Using SevenNet-l3i5 calculations in SevenNet 0.13.0, one crystal at a time, we look among 10 crystals that contain arsenic for an estimated Vickers hardness of 4.2 GPa, within 0.1 GPa.

For each candidate, the bulk modulus has been calculated before, and we gather these values in the table below.

| candidate | structure | bulk modulus (GPa) |
|---|---|---|
| Ga2SbAs | P3m1 | 44.33 |
| AlGa4InAs6 | P3m1 | 55.20 |
| In2SbAs | P3m1 | 41.78 |
| Al3Ga3As5P | Cm | 65.02 |
| Ga4SbAsP2 | Pmm2 | 61.36 |
| Al2Ga3AsP4 | Imm2 | 75.22 |
| Al2SbAs | P3m1 | 54.27 |
| Al3BAs2P2 | Pmm2 | 75.94 |
| Ga4InAs5 | I-4m2 | 57.07 |
| Al4Sb2AsP | R3m | 56.70 |

For crystals that contain arsenic, earlier results indicate that bulk modulus and estimated Vickers hardness mostly rise together: those with a higher bulk modulus tend to have a higher estimated Vickers hardness. We let this steer the search. Beginning with Al3Ga3As5P, we find 4.8 GPa. This is too high, so we turn to a crystal with a lower bulk modulus: Ga4SbAsP2, whose bulk modulus is 61.36 GPa. It gives 4.6 GPa. Joining the last two results by a straight line, we expect the target near a bulk modulus of 54.04 GPa. The closest remaining candidate is Al2SbAs, at 54.27 GPa, which yields 3.5 GPa. A straight line through the last two results puts the target at a bulk modulus of about 58.78 GPa. Of the candidates left, Ga4InAs5 comes nearest with 57.07 GPa, and it gives 4.2 GPa. The result meets the condition, so this is the crystal sought, found after four runs.